# Screening crystals of two elements for a chosen density

There are 10 crystals of two elements to choose from. We want a density of 6.6 g/cm³, with a tolerance of 0.3 g/cm³. GPAW computes one candidate at a time with revPBE.

Below, each candidate appears with its known mean atomic mass.

| candidate | mean atomic mass (u) |
|---|---|
| LaPd3 (Cu3Au type) | 114.5 |
| Ti3Sn (Cu3Au type) | 65.6 |
| AgW (CsCl type) | 145.9 |
| TaMo3 (Pm-3n) | 117.2 |
| SiGe (wurtzite) | 50.4 |
| Mg2Pt (antifluorite) | 81.2 |
| InF3 (ReO3 type) | 43.0 |
| GaAs (wurtzite) | 72.3 |
| AlN (zinc blende) | 20.5 |
| NbH2 (fluorite) | 31.6 |

Among crystals of two elements, a higher mean atomic mass mostly goes with a higher density. Earlier results show this. We use it to pick the next candidate.

We start with AlN. The result is 3.1 g/cm³. The result lies below the target. So we move to a higher mean atomic mass. Ti3Sn, with 65.6 u, gives 5.9 g/cm³. The linear estimate from the last two results is a mean atomic mass of about 76.9 u. The closest remaining candidate is Mg2Pt, with 81.2 u. Its result is 6.4 g/cm³. This crystal is the one we were looking for. The search ends.